Search over biaxial strain in the (0001) plane for MgGaInO4 (R3m), target mean nearest-neighbour distance 1.977 Å within 0.001 Å, using PBEsol in Quantum ESPRESSO. The settings are limited to -1.6, -0.8, 0, +0.8 and +1.6 %.

At 0 % the result is 1.986 Å. Value too high. Because stretching a crystal usually moves its atoms apart, the search moves to -1.6 %. Result: 1.977 Å. That meets the target of 1.977 Å within tolerance after two runs. Search complete.